Finding a crystal of a chosen longitudinal speed of sound among crystals that contain hafnium

A search is made among 10 crystals that contain hafnium for a longitudinal speed of sound of 4.724 km/s, within 0.070 km/s. One candidate at a time is calculated, with PET-OMat-S in UPET. Each candidate's mean atomic mass is known from the start. The values are as follows.

```
candidate    structure  mean atomic mass (u)
HfTa2N3           P2/m                 97.07
HfAl2      cubic Laves                 77.48
HfSn5N8            I-4                 63.15
Hf2NiRu           Immm                129.19
HfTaWC3           I4mm                 96.55
HfFePd6         P4/mmm                109.11
HfTaSi2           R-3m                103.90
Hf6AlSn           Pm-3                152.08
HfB          rock salt                 94.65
HfTiC2          P4/mmm                 62.59
```

Earlier results for crystals that contain hafnium show that those with a higher mean atomic mass mostly have a lower longitudinal speed of sound. This was used to guide the choice.

A first calculation, for HfB, gives 4.828 km/s.

Too high. Next comes HfTa2N3, whose mean atomic mass is higher (97.07 u). Result: 5.174 km/s.

Contrary to the rule of thumb, the value for HfTa2N3 lies further from the target. Evidently more than the mean atomic mass matters. The search proceeds. To bring the result down, HfFePd6 is calculated next, with a higher mean atomic mass of 109.11 u. It gives 4.760 km/s.

This crystal meets the target. The search was completed in three runs.